Calculations with LDA in Quantum ESPRESSO 7.5 show at which strain along [100] under uniaxial stress the uniaxial stress of SiGeO4 (Cmmm) comes to 4.450 GPa, within 1.000 GPa. We can compute results at -2, -1, +1 and +2 %, and at no other setting.

At -1 %, the first run yields -5.466 GPa.
The current result is too low. Because more stretching needs more tensile stress, the search turned to +2 %, which gave 9.735 GPa.
The last two runs define a straight line. It meets the target near +1.0 %. The nearest setting we can use is +1 %, which gives 5.078 GPa.
This is within the tolerance, and the search ends.